This section looks at the density of states near the Fermi level of LuGa3 (Cu3Au type). We look for the thickness of a film with (111) faces where it equals 0.522 states/eV per atom, within 0.009 states/eV per atom. All runs use PBE in GPAW. The runs are limited to 4.9, 7.3, 9.8 and 12.2 Å.

The first result, at 12.2 Å, is 0.400 states/eV per atom. The search started at one end of the range, and the result was too low. That leaves only the settings on one side. I chose 9.8 Å for the next run. The result was 0.440 states/eV per atom. We moved in the right direction but did not reach the target. So we continue to 7.3 Å. The result is 0.526 states/eV per atom. That is close enough to the target of 0.522 states/eV per atom. The search stops here.

Table of all runs, in the order they were carried out:

\begin{tabular}{lr}
\hline
thickness (Å) & DOS within 0.2 eV of the Fermi level (states/eV per atom) \\
\hline
12.2 & 0.400 \\
9.8 & 0.440 \\
7.3 & 0.526 \\
\hline
\end{tabular}